For a set of 11 crystals that contain vanadium, a candidate with a Young's modulus of 250.85 GPa, within 10.00 GPa, was sought. The calculations were performed with UPET and PET-MAD-S 1.6, one candidate at a time.

The following table lists the candidates together with their formation energy, taken from earlier calculations.

\begin{tabular}{lr}
\hline
candidate & formation energy (eV/atom) \\
\hline
Ti4VC2N3 (R3m) & -1.5013 \\
ScVN2 (R-3m) & -1.7164 \\
Ti3Nb2V2N7 (R3m) & -1.5183 \\
NbVRuC (P-6m2) & -0.4004 \\
ZrVCN (P4/mmm) & -0.9953 \\
TiVC (R3m) & -0.6624 \\
TaV2C3 (Immm) & -0.6228 \\
NbVN2 (Pmm2) & -1.3164 \\
HfNb2V2N5 (R3m) & -1.3123 \\
VWC2 (P-6m2) & -0.2552 \\
V3ZnCu3Pd (P4mm) & -0.0430 \\
\hline
\end{tabular}

Earlier results for crystals that contain vanadium show that those with a higher formation energy mostly have a lower Young's modulus. This trend was used to guide the choice of candidates.

The search was started with ScVN2, giving 401.82 GPa.

The result lay above the target. Accordingly, a candidate with a higher formation energy was selected, namely ZrVCN (-0.9953 eV/atom), which gave 376.88 GPa.

Since the value exceeded the target, VWC2, with a higher formation energy of -0.2552 eV/atom, was calculated next, yielding 246.63 GPa.

This crystal is therefore the one that was sought, and the search was ended.